Calculations with PBE in SIESTA are used to find the pressure at which AlGa3O6 (Cm) has a band gap of 2.54 eV. A deviation of up to 0.02 eV is accepted. The available settings are 0, 2, 4 and 8 GPa, and no others can be run.

The first setting is 0 GPa, and it gives 2.34 eV. The first result, from a setting at the edge of the range, falls short of the target. What is left lies on one side of that setting. The run with 2 GPa follows, and its result is 2.44 eV. Drawing a straight line through the last two results puts the target near 4.0 GPa. The next run is at 4 GPa, the nearest setting available, and gives 2.53 eV. This is within the tolerance. The search is complete.